Target: a basal-plane lattice thermal conductivity at 300 K of 5.4 W/(m K) ± 0.1 W/(m K) for YScAlN3 (P3m1). Parameter varied: strain along [0001] under uniaxial stress. Method: PET-OMat-S, UPET. Calculations can be carried out at the following settings only: -2, -1, 0, +1 and +2 %.

Run 1, at 0 %, gives 6.4 W/(m K). The result lies above the target. A single run cannot indicate the direction of change, so a second is made at −2 %, returning 7.3 W/(m K). On a linear estimate the target lies at about +2.2 %. Of the settings available, +2 % is nearest. It gives 5.4 W/(m K). The result agrees with the target of 5.4 W/(m K) to within the tolerance, so the search is complete after three runs.